We search 15 crystals of three elements for an effective hole mass of 0.34 mₑ, within 0.04 mₑ, calculating one candidate at a time with mTASK in VASP. We take the crystal structures as relaxed beforehand with r2SCAN, and compute everything here on top of them.

The table below collects the minimum direct gap of each candidate, as earlier calculations give it.

```
candidate	structure	minimum direct gap (eV)
Mg3Hg2S5	I-4m2	2.2
Al2SeS2	Imm2	2.8
Mg3Hg2Se5	I-4m2	1.7
In2SeS2	Imm2	1.8
Zn3BeS4	P-43m	4.9
MgZnSe2	R3m	3.5
In3Sb2P	Imm2	0.5
VGa3O7	R3m	4.3
Al2CO	I-42d	3.4
Al2TeC	I-42d	1.6
LiTaO2	P6_3/mmc	2.4
NaTaO2	P6_3/mmc	2.4
ZnMoN2	P6_3/mmc	1.9
Ca5SeS4	C2/m	4.5
HfRhBi	half-Heusler	0.6
```

Earlier results for crystals of three elements show that those with a larger minimum direct gap mostly have a larger effective hole mass. We use that to pick which candidate to try.

1. We start with ZnMoN2, and its effective hole mass comes out at 0.76 mₑ.
2. Since we're above the target, we try HfRhBi, with its smaller minimum direct gap of 0.6 eV. It gives 0.18 mₑ.
3. The result is below the target, so we go for a larger minimum direct gap. With Al2TeC, at 1.6 eV, we get 0.44 mₑ.

We stop the search at this point. Every result so far, read together with the search rule, points to a minimum direct gap from 0.6 eV to 1.6 eV. None of the remaining candidates sits in that interval. Of everything we computed, Al2TeC comes closest with 0.44 mₑ.